Finding a crystal with a wanted transverse speed of sound among crystals that contain titanium

We want to find, among 12 crystals that contain titanium, one with a transverse speed of sound of 5.512 km/s give or take 0.080 km/s. Each candidate is calculated in turn using MACE with MACE-MPA-0. To guide the choice, here is the known mean atomic mass of each candidate.

```
candidate           mean atomic mass (u)
TiWSi2 (P-6m2)                      72.0
Ti2NbRu3 (P4/mmm)                   82.0
ZrTiC2 (P4/mmm)                     40.8
Ti2TaN3 (P-6m2)                     53.1
TiNb2Ru3 (P4/mmm)                   89.5
Ti2CuPd (Pmm2)                      66.4
HfTi2NbN4 (P4/mmm)                  52.9
ZrHfTiVO8 (Pm)                      41.4
Ti3MoSi2 (Fmm2)                     49.3
ZrHfTi2N4 (Cccm)                    52.7
ZrHf2Ti2N5 (R-3m)                   61.4
TiNiGe (P-62m)                      59.7
```

Previous results for crystals that contain titanium show transverse speed of sound mostly decreasing as mean atomic mass increases, so the candidates are chosen with that in mind.

To begin, we calculate TiNiGe and obtain 3.259 km/s. Since we fell short, the next choice is ZrTiC2, with a lower mean atomic mass of 40.8 u. Its result is 5.510 km/s. That matches 5.512 km/s within the tolerance, so this crystal is the one, found after two runs.